Screening crystals that contain tantalum for one particular volume per atom

Here are 15 crystals that contain tantalum. We want one whose volume per atom comes to 14.079 Å³, within 0.300 Å³. Candidates are calculated one after another with HSE06 in the unnamed plane-wave code. We already know the mean atomic mass of all candidates. Here it is:

```
candidate            mean atomic mass (u)
TaMo7 (P4/mmm)                        107
Ti3Ta3SiGe2 (P-62m)                    96
Ta2C (R-3m)                           125
TaNbBi2O8 (P2)                         68
Ta2GaC (R3m)                          111
TaVSi2AsP (P4mm)                       66
Ta7NbN8 (P-6m2)                        92
TaNb7N8 (P-6m2)                        59
Ta3Ir (Pm-3n)                         184
Ta2VCN2 (Pm)                           75
TiTaSi (P-62m)                         86
Hf6Ta (I4/mmm)                        179
TaNb (Cmmm)                           137
ZrTaCo4Si4 (Cmmm)                      62
TaNbN2 (Pbcm)                          75
```

In earlier results for crystals that contain tantalum, those with a higher mean atomic mass mostly had a larger volume per atom. This rule shapes which candidate comes next.

The first calculation is for TaNbN2. It yields 10.476 Å³. The result is too low. The next pick is Ta2C, with a higher mean atomic mass of 125 u. It returns 13.859 Å³. This crystal matches 14.079 Å³ closely enough. The search is over.